To find a formation energy of -2.926 eV/atom, within 0.100 eV/atom, among 9 crystals of space group I-42m, we calculate the formation energy of single candidates in turn, with MACE-MPA-0+D3(BJ) in MACE 0.3.16.

We start from values of mean nearest-neighbour distance that were already calculated for every candidate:

```json
[
  {"candidate": "SiGe3S8", "mean nearest-neighbour distance (Å)": 2.2053},
  {"candidate": "Au2HgSiTe4", "mean nearest-neighbour distance (Å)": 2.6316},
  {"candidate": "NaHf2BiO6", "mean nearest-neighbour distance (Å)": 2.1628},
  {"candidate": "BaCaHf2O6", "mean nearest-neighbour distance (Å)": 2.1922},
  {"candidate": "KYPb2O6", "mean nearest-neighbour distance (Å)": 2.2584},
  {"candidate": "LiAlCd2Te4", "mean nearest-neighbour distance (Å)": 2.6883},
  {"candidate": "Ag2HgSiTe4", "mean nearest-neighbour distance (Å)": 2.6334},
  {"candidate": "BaTiAl2O6", "mean nearest-neighbour distance (Å)": 1.9809},
  {"candidate": "Cu2HgSiTe4", "mean nearest-neighbour distance (Å)": 2.5908}
]
```

Among crystals of space group I-42m, a larger mean nearest-neighbour distance has mostly gone together with a higher formation energy in earlier results, and this guides our choice.

First we calculate Ag2HgSiTe4 and find -0.036 eV/atom.

Since we are above the target, we choose a crystal with a smaller mean nearest-neighbour distance. NaHf2BiO6, at 2.1628 Å, gives -2.872 eV/atom.

This is the crystal we were looking for, and the search ends here after two runs.